Which of these 11 crystals of space group R3m has an elastic constant C11 of 265.0 GPa, to within 10.0 GPa? We find out by calculating candidates one after another with MACE-MPA-0 in MACE 0.3.16.

Here is the mean nearest-neighbour distance of each candidate, taken from earlier calculations:

| candidate | mean nearest-neighbour distance (Å) |
|---|---|
| Ga2In2Sb3As | 2.6761 |
| Ni3Ag3Sn2 | 2.6782 |
| In5As2P2N | 2.4786 |
| YScIn2N4 | 2.3449 |
| TaNb3C3 | 2.1996 |
| CaMgPt3O8 | 2.0762 |
| TiMoCN | 2.1234 |
| Ti2Pt2SiGe | 2.5498 |
| TaSiC2 | 1.9584 |
| CoNiSi2P2 | 2.3199 |
| Co2Cu3AgSn2 | 2.6040 |

The choice is guided by earlier results for crystals of space group R3m, where a larger mean nearest-neighbour distance usually came with a lower elastic constant C11. The first candidate is Co2Cu3AgSn2, and its elastic constant C11 comes out at 102.2 GPa. Too low. Next is CoNiSi2P2, whose mean nearest-neighbour distance is smaller at 2.3199 Å, and it gives 192.7 GPa. The straight line through the two most recent results hits the target at about 2.0929 Å in mean nearest-neighbour distance. Nearest remaining is CaMgPt3O8, at 2.0762 Å, giving 220.4 GPa. Below target, so on to TaSiC2, where the mean nearest-neighbour distance is smaller (1.9584 Å). It gives 265.7 GPa. This crystal fits the requirement, which wraps up the search after four runs.